### Exercise: screening crystals that contain yttrium for a chosen longitudinal speed of sound

Which of 13 crystals that contain yttrium has a longitudinal speed of sound of 4.753 km/s, within 0.200 km/s? I calculate the longitudinal speed of sound with PET-OMAD-S in UPET 0.3.1, one candidate at a time. Before starting, I list the mean nearest-neighbour distance of the candidates, which earlier calculations have already provided.

<table>
<tr><th>candidate</th><th>structure</th><th>mean nearest-neighbour distance (Å)</th></tr>
<tr><td>YAl4N5</td><td>I4/m</td><td>1.9805</td></tr>
<tr><td>YScAlN3</td><td>Cm</td><td>2.1805</td></tr>
<tr><td>YScSb2</td><td>P4/mmm</td><td>2.9869</td></tr>
<tr><td>Y2Sc4AlGaN8</td><td>Cmmm</td><td>2.1526</td></tr>
<tr><td>YPtBi</td><td>half-Heusler</td><td>2.8781</td></tr>
<tr><td>Y4P3S</td><td>Pm-3m</td><td>2.7841</td></tr>
<tr><td>YHg</td><td>CsCl type</td><td>3.1728</td></tr>
<tr><td>YSc2InN4</td><td>I4/mmm</td><td>2.2916</td></tr>
<tr><td>Na3YIn2S6</td><td>C2/m</td><td>2.6976</td></tr>
<tr><td>YScSi2O7</td><td>C2</td><td>1.7304</td></tr>
<tr><td>Y2Ge2O7</td><td>C2/m</td><td>1.8418</td></tr>
<tr><td>YScAl2N4</td><td>C2/m</td><td>2.1073</td></tr>
<tr><td>Y2ZnHg</td><td>Heusler</td><td>3.1185</td></tr>
</table>

To pick candidates, I rely on what earlier results show for crystals that contain yttrium: those with a larger mean nearest-neighbour distance mostly have a lower longitudinal speed of sound.

Starting with YScAl2N4, I find 8.432 km/s.

This is too high, so I take a crystal with a larger mean nearest-neighbour distance next: YScSb2, whose mean nearest-neighbour distance is 2.9869 Å. It gives 4.353 km/s.

By a straight line through the two latest results, the target should lie at a mean nearest-neighbour distance near 2.9006 Å. The remaining crystal closest to this is YPtBi (2.8781 Å). Its result is 3.682 km/s.

The result for YPtBi moved away from the target, against the rule of thumb, so mean nearest-neighbour distance is not all that counts. I continue the search. Since the value is too low, I move to Na3YIn2S6, whose mean nearest-neighbour distance is smaller at 2.6976 Å. The result is 4.777 km/s.

It matches the target of 4.753 km/s within the tolerance, so this is the crystal I was looking for.